The mean nearest-neighbour distance of CdHgTeS (P4/mmm) was to be brought to 2.87 Å, within 0.01 Å, by choice of the pressure. The runs used PBE in the unnamed code. Runs were possible only at the following settings: 0, 1.5, 3 and 4.5 GPa.

The run at 4.5 GPa came first and gave 2.85 Å.

So far the value had been too low. It is known that pressure usually brings the atoms closer together. On that basis 1.5 GPa was chosen next, and it gave 2.89 Å.

From the last two runs, a linear estimate pointed to about 3.0 GPa. At 3 GPa, the nearest setting available, the result was 2.87 Å.

The value lay within the tolerance, which ended the search.

All runs described above are listed below in the order in which they were made.

| pressure (GPa) | mean nearest-neighbour distance (Å) |
|---|---|
| 4.5 | 2.85 |
| 1.5 | 2.89 |
| 3 | 2.87 |